Which of 13 films with (11-20) faces has a surface energy of 0.607 J/m², within 0.070 J/m²? To answer this, we calculate the surface energy with PBEsol in the unnamed code, one candidate at a time.

Earlier calculations already give the mean nearest-neighbour distance of each candidate, as listed in the table below.

```
candidate           crystal structure    film  mean nearest-neighbour distance (Å)
ZnTe(11-20)                    P6_422   7.1 Å                                 2.60
SrPt2Si(11-20)                 P6_222  10.3 Å                                 2.49
Sr2N(11-20)                      R-3m   5.7 Å                                 2.37
NbN(11-20)                    WC type   7.3 Å                                 2.13
In2AsP(11-20)                     R3m   8.5 Å                                 2.56
Al4Sb3As(11-20)                   R3m   8.5 Å                                 2.57
AlB2AsP2(11-20)                  P3m1   5.0 Å                                 2.04
MoGeC2(11-20)                    P3m1   8.0 Å                                 1.94
GaInS3(11-20)                     R3c  12.7 Å                                 2.29
Cs2TiBr3Cl3(11-20)                R3m  11.1 Å                                 2.66
Zn4SeS3(11-20)                   P3m1   7.7 Å                                 2.28
ScP(11-20)                   P6_3/mmc   5.5 Å                                 2.52
Mg3P2(11-20)                    P-3m1  12.4 Å                                 2.55
```

Since earlier results for films with (11-20) faces show that a larger mean nearest-neighbour distance mostly goes with a lower surface energy, we can use the mean nearest-neighbour distance to guide the choice.

For the first candidate, AlB2AsP2(11-20), the surface energy is 0.979 J/m².

Too high. NbN(11-20), with a larger mean nearest-neighbour distance of 2.13 Å, comes next. It yields 3.209 J/m².

The rule of thumb does not hold for NbN(11-20), whose result lies further from the target. Clearly more than the mean nearest-neighbour distance counts here, and we continue. We need a larger mean nearest-neighbour distance and take Cs2TiBr3Cl3(11-20), with 2.66 Å. It returns 0.092 J/m².

A straight line through the last two results puts the target at a mean nearest-neighbour distance of about 2.57 Å. Of the remaining candidates, Al4Sb3As(11-20) comes nearest, with 2.57 Å, and gives 0.609 J/m².

With this result the search ends: this crystal is the one that was looked for.